Finding the strain along [111] under uniaxial stress that gives MnGaNi2 (Heusler) a chosen density

The goal is a density of 8.602 g/cm³ for MnGaNi2 (Heusler), with a tolerance of 0.007 g/cm³. We vary the strain along [111] under uniaxial stress and calculate each case with PBEsol in the unnamed code. The choice is restricted. Runs are possible at -1.5, -0.75, 0, +0.75 and +1.5 %, and not at values in between.

Our first run is at 0 %. It yields 8.625 g/cm³. Here the result is too high. Since stretching a crystal usually lowers its density, we can tell where to look rather than guess. The next run uses +0.75 %, and it yields 8.589 g/cm³. No available setting meets the target. Between the neighbours 0 % and +0.75 % the result crosses 8.602 g/cm³, but both miss it by more than the tolerance. The nearer one is +0.75 %, which gives 8.589 g/cm³. Drawing a straight line between them, we would expect the target at about +0.48 %.